Finding the share of As replaced by P that gives InAs (zinc blende) a chosen Grüneisen parameter

Which share of As replaced by P gives InAs (zinc blende) a Grüneisen parameter of 0.591, within 0.002? We answer this with PET-OMAD-S calculations in UPET. Here the calculation accepts only a few settings, namely 0, 25, 50, 75 and 100 %.

We begin at 50 %, which gives 0.596. The result is above the target. To find the direction, we run at 100 % as well, and obtain 0.521. The runs at 50 % and 100 % lie on either side of the target. We therefore calculate at 75 % and find 0.592. We stop here: 75 % gives 0.592, close enough to 0.591, and the search takes three runs.

We now collect the runs above in one table, keeping the order in which they ran.

| share replaced (%) | Grüneisen parameter at 300 K |
|---|---|
| 50 | 0.596 |
| 100 | 0.521 |
| 75 | 0.592 |